Suppose we need the transverse strain of Te (P3_121) to be -0.498 %, within 0.060 %. We find the strain along [1-100] under uniaxial stress that achieves this by calculating with PBE+D3(BJ) in ABINIT at one setting after another. Runs were not possible at arbitrary settings. We could use -2, -1, +1 and +2 % and no others.

We begin at +1 % and obtain -0.273 %.

The result so far is too high. Since a crystal that is stretched in one direction usually shrinks across it, the next setting should lie on the side that corrects this, so we ran +2 %, which gave -0.529 %.

This meets the target within the tolerance, and the search stops here. All together, two runs were made.